We determine the strain along [1-100] under uniaxial stress at which SrGa2 (P6/mmm) has a maximum zone-centre phonon frequency without LO shift of 230 cm⁻¹. The tolerance is 1 cm⁻¹. Calculations use PBEsol as implemented in GPAW 26.7.0. Calculations are available only at -0.8, 0, +0.8 and +1.6 %.

We start at +0.8 %. This gives 224 cm⁻¹. The result lies below the target. A second run at 0 % is needed to find the direction. It yields 226 cm⁻¹. The previous step helped but did not reach the target. We extend to -0.8 %, which gives 231 cm⁻¹. The target, 230 cm⁻¹, is thus met within the tolerance. In total the search took three runs. Interpolating the runs, we estimate that -0.640 % would give exactly 230 cm⁻¹.